The search covers 12 crystals that contain lithium, looking for a minimum direct gap of 1.416 eV within 0.100 eV. I calculated the minimum direct gap for one candidate at a time, with PBE+D3(BJ) in CP2K 2026.2. The crystal structures themselves had been relaxed beforehand with a different method, PBE. Before starting, we already had the mean atomic mass for all candidates, given in the following table.

```
candidate           mean atomic mass (u)
Li3Bi (P6_3/mmc)                   57.45
Li7AgO4 (R-3m)                     18.37
CsLiTeO4 (I-4)                     47.35
LiAlS2 (R3m)                       24.51
Li3P (P6_3/mmc)                    12.95
NaLiCu2O4 (P-1)                    27.63
LiGe2BiO6 (P4/mmm)                 45.72
Na3Li3Bi2 (P-6m2)                  63.47
Na7LiB4O10 (P1)                    16.87
Li6MgO4 (P6_3mc)                   11.81
Li4CuAgP2 (R3m)                    32.64
Li3Sb (P6_3/mmc)                   35.65
```

Earlier results for crystals that contain lithium show that those with a higher mean atomic mass mostly have a smaller minimum direct gap. That gives a sensible way to choose which candidate to try.

The first candidate is NaLiCu2O4, and its minimum direct gap comes out at 0.934 eV. That is too low, so the next candidate should have a lower mean atomic mass: LiAlS2, with a mean atomic mass of 24.51 u. It gives 1.405 eV. This crystal is the answer, since its result is within the tolerance of the target.